## Screening crystals that contain platinum by Young's modulus

The aim is to find, among 9 crystals that contain platinum, a crystal whose Young's modulus is 303.23 GPa within 9.00 GPa. We use PBEsol in VASP and calculate one candidate at a time.

Earlier calculations give the volume per atom for every candidate, as listed here.

```
candidate   structure  volume per atom (Å³)
PtSb2            Pa-3                  22.5
PtRu           P4/mmm                  14.1
CoNiPt           I4mm                  12.1
LiGa2Pt       Heusler                  14.1
PdPt2IrSi4         Pm                  14.6
Al4Ni3Pt        Im-3m                  12.5
Pt2SiGe          P4mm                  15.0
PdPtSe2S2      P2_1/c                  20.9
SrGa3Pt          I4mm                  20.1
```

For crystals that contain platinum, earlier results suggest that as the volume per atom rises, the Young's modulus tends to fall. That helps in choosing which candidate to try.

Our first choice is Pt2SiGe, with a result of 185.36 GPa. Too low, so we pick a smaller volume per atom. For CoNiPt, with 12.1 Å³, we get 297.66 GPa. This crystal meets the target of 303.23 GPa, so the search stops after two runs.